Setting the band gap of MoS2 (P6_3/mmc) by biaxial strain in the (0001) plane

For MoS2 (P6_3/mmc), I searched for the biaxial strain in the (0001) plane that gives a band gap of 0.60 eV, within 0.02 eV. The runs used PBE+D2 in Quantum ESPRESSO 7.5. The crystal structures had been relaxed beforehand with PBE+D3(BJ), a different method from the one used here. The runs are limited to 0, +1.2, +2.4 and +3.6 %.

Starting at 0 %, I got 0.77 eV.

Since the first run already used a setting at the end of the range, there was nowhere to go but back. Its value had been too high. I moved to +2.4 %. That run gives 0.60 eV. This is close enough to 0.60 eV. The search ends after two runs.